The 13 crystals of space group Pm considered here are calculated one at a time with PET-OMAD-S in UPET, until one gives a Young's modulus of 37 GPa within 5 GPa.

Earlier calculations give the volume per atom of every candidate, as set out in the following table.

```
candidate      volume per atom (Å³)
MgZn8CdSe10                    23.3
Pt8Si5Ge3                      15.4
B12Bi2SbAs3P6                  13.7
Cu2AgAuPd2Sn2                  16.0
TiPd2PtSi3Ge                   15.1
RbLaAl2As2                     31.8
SiGe3Sn2N8                     13.4
Li6WSiO8                       10.5
Si4GeSn3                       25.3
GeSn2Pb                        33.2
TaNb3Se6                       19.6
Al3Ga3Sb2As4                   24.8
Ga5InSb2As4                    25.5
```

Within crystals of space group Pm, earlier work shows that a lower Young's modulus is mostly found together with a larger volume per atom, and candidates are chosen accordingly.

The first calculation, for Li6WSiO8, yields 93 GPa. The value lies above the target, so Cu2AgAuPd2Sn2, whose volume per atom of 16.0 Å³ is larger, is calculated next, giving 81 GPa. The result exceeds the target. The next candidate is therefore MgZn8CdSe10, whose volume per atom is larger at 23.3 Å³, and it yields 64 GPa. With the result above the target, Ga5InSb2As4 follows, having a volume per atom of 25.5 Å³, which is larger. Its result is 75 GPa. The value for Ga5InSb2As4 departs from the target rather than approaching it, so the volume per atom is only a partial guide. With the result above the target, RbLaAl2As2 follows, having a volume per atom of 31.8 Å³, which is larger. Its result is 37 GPa. With the target of 37 GPa met within the tolerance, the search ends here, after five runs, with this crystal.